## Searching crystals of space group P3m1 that contain sulfur for a target effective electron mass

Using GLLB-SC in GPAW, we calculate the effective electron mass of 9 crystals of space group P3m1 that contain sulfur one by one until one reaches 0.22 mₑ, within 0.01 mₑ. The crystal structures were relaxed beforehand with PBEsol, a different method from the one used for the values here. The table below lists the minimum direct gap of each candidate, taken from earlier calculations.

| candidate | minimum direct gap (eV) |
|---|---|
| Zn6CdHgS8 | 1.938 |
| Zn2Cd4SeS5 | 1.755 |
| Pb3TeSeS | 1.040 |
| Cd3HgSeS3 | 1.281 |
| BeCd3Se2S2 | 2.012 |
| Zn6SeS5 | 2.917 |
| Mg3CdSeS3 | 3.992 |
| Zn3Cd3SeS5 | 2.387 |
| Pb2SeS | 2.125 |

For crystals of space group P3m1 that contain sulfur, previous results suggest a simple guide: where the minimum direct gap is larger, the effective electron mass is mostly larger as well. The candidates are picked with this in mind.

First calculated is Zn2Cd4SeS5, and the result is 0.16 mₑ.

The value is too low. A larger minimum direct gap should help, so Zn3Cd3SeS5 (2.387 eV) is next. Its result is 0.17 mₑ.

Since the result lies below the target, we turn to a crystal with a larger minimum direct gap. This is Zn6SeS5, at 2.917 eV, and it gives 0.19 mₑ.

A linear estimate through the last two results gives a minimum direct gap of about 3.712 eV. Next is Mg3CdSeS3, with 3.992 eV, the closest among the remaining candidates. The result is 0.28 mₑ.

No crystal was found. Taken together, the computed values and the search rule indicate that the wanted minimum direct gap lies between 2.917 eV and 3.992 eV. None of the candidates not yet computed falls there. Of the crystals computed, Zn6SeS5 came closest, with 0.19 mₑ.